The question here is at which pressure the change in volume per atom of YScAl2O6 (R32) reaches −2.02 %, within 0.10 %. Calculations with PBEsol in Quantum ESPRESSO are used to answer it. Runs are possible at 1.5, 3, 4.5 and 6 GPa and at no other setting.

The first run, at 6 GPa, gives −2.74 %. The starting setting sat at the edge of what is available, and the value it produced is too low. That leaves only settings on one side. Running 3 GPa next gives −1.42 %. The straight line through the last two points crosses the target at about 4.4 GPa. Running at 4.5 GPa, the closest available setting, gives −2.09 %. That result is close enough to −2.02 %, and the search stops.